Control of the maximum zone-centre phonon frequency without LO shift of Al3SbP2 (I-4m2) by biaxial strain in the (001) plane

This search seeks the biaxial strain in the (001) plane at which the maximum zone-centre phonon frequency without LO shift of Al3SbP2 (I-4m2) equals 404.26 cm⁻¹ within 0.90 cm⁻¹, computed with PBEsol in VASP. Calculations are available only at -0.8, 0, +0.8 and +1.6 %.

At −0.8 %, the result is 416.15 cm⁻¹. An end setting was tried first, and its result exceeded the target. Settings on one side are left, so +0.8 % is run next, yielding 404.59 cm⁻¹. With this result within tolerance, the search for 404.26 cm⁻¹ ends.